The aim is to find the share of Y replaced by Lu at which the maximum zone-centre vibration frequency of NaYS2 (R-3m) reaches 277.99 cm⁻¹, within 0.70 cm⁻¹. Calculations with PBEsol in VASP are used to answer this. Calculations are available only at 0, 33.3, 66.7 and 100 %, so the question can be answered only for these settings.

For the first run, at 33.3 %, the value obtained is 276.59 cm⁻¹. The value is too low. Since one run alone does not indicate the direction, a second calculation follows at 100 %, yielding 283.42 cm⁻¹. Between 33.3 % and 100 % the value passes the target, so the calculation continues at 66.7 %, giving 280.10 cm⁻¹. The target 277.99 cm⁻¹ falls between the results for 33.3 % and 66.7 %, which are adjacent settings. Both miss the tolerance. Closest: 33.3 %, at 276.59 cm⁻¹. A straight line between the two results crosses the target near 47 %.